## Determination of the pressure required for a target mean nearest-neighbour distance in Zr2TiO6 (Immm)

The mean nearest-neighbour distance of Zr2TiO6 (Immm) was calculated with GPAW at the PBE level for several values of the pressure, until a value of 2.132 Å was reached within 0.001 Å. Runs can be performed only at the settings 0, 1.5, 3 and 6 GPa, and no intermediate values are accessible.

The search was started at 0 GPa, where 2.137 Å was found. The value obtained so far was too high. Since pressure usually brings the atoms closer together, the search moved to 1.5 GPa, which gave 2.132 Å. This meets the target: at 1.5 GPa, a value of 2.132 Å is obtained, close to 2.132 Å, after two runs.